Finding a desired Young's modulus among crystals that contain vanadium

Target: a Young's modulus of 140.48 GPa, within 8.00 GPa. Candidates: 8 crystals that contain vanadium. Method: vdW-DF-cx in SIESTA 5.4.2, one candidate per run. For each candidate, the volume per atom is known from earlier calculations. The values are as follows.

```json
[
  {"candidate": "VGa (P4/mmm)", "volume per atom (Å³)": 13.773},
  {"candidate": "Ta2VC3 (P-6)", "volume per atom (Å³)": 11.072},
  {"candidate": "VRu (CsCl type)", "volume per atom (Å³)": 13.278},
  {"candidate": "Ta2VP3 (P-6)", "volume per atom (Å³)": 16.860},
  {"candidate": "VMn (CsCl type)", "volume per atom (Å³)": 11.511},
  {"candidate": "TiVN2 (P4/mmm)", "volume per atom (Å³)": 9.031},
  {"candidate": "VFe (CsCl type)", "volume per atom (Å³)": 11.541},
  {"candidate": "Ta2VMn (P2/m)", "volume per atom (Å³)": 14.880}
]
```

This trend holds for crystals that contain vanadium in earlier results: a larger volume per atom mostly means a lower Young's modulus. It guides the next choice.

A first calculation, for VGa, gives 159.52 GPa. This is too high, so a crystal with a larger volume per atom is next: Ta2VMn, with 14.880 Å³. It gives 216.35 GPa. Ta2VMn breaks the rule of thumb. Its result lies further from the target. Other factors besides volume per atom matter. The search continues. Since the value is too high, we try Ta2VP3. Its volume per atom of 16.860 Å³ is larger. The result is 137.79 GPa. This crystal matches the target of 140.48 GPa. No further candidates are needed.